We search 10 crystals of space group Pmmm for an effective electron mass of 0.478 mₑ, within 0.020 mₑ, calculating one candidate after another with PBE as implemented in VASP 6.6.1.

From earlier calculations, we have the following values of band gap for the candidates.

```
candidate     band gap (eV)
SrHfTiPbO6              2.3
CaMgSO                  0.5
BaSrHfSnO6              3.2
Rb2Sr2I3Cl3             3.6
Zr3GeO8                 1.3
ZrGeO4                  0.8
BaSrZrTiO6              2.3
BaSrZrSnO6              3.1
Cs2Sn2Br3Cl3            0.6
Cs3NaH4                 1.7
```

The choice is guided by earlier results for crystals of space group Pmmm: those whose band gap is larger mostly have an effective electron mass that is larger.

First up is CaMgSO, which gives 0.243 mₑ. The value falls short, so we move to Cs3NaH4, with a larger band gap of 1.7 eV, and obtain 0.490 mₑ. That settles it: this is the crystal the search set out to find.